# Finding the share of P replaced by As that gives AlP (R-3m) a chosen lattice parameter a

We want the lattice parameter a of AlP (R-3m) to come to 6.816 Å, give or take 0.010 Å, by changing the share of P replaced by As. Each run is a calculation with PET-OMAD-S in UPET 0.3.1. Only the following settings are available for runs: 0, 25, 50, 75 and 100 %.

The first run, at 75 %, gives 6.893 Å.

We are above the target and do not yet know in which direction the value falls, so a second run is made at 50 %. It yields 6.819 Å. This result is close enough to the target of 6.816 Å, and we stop here after two runs.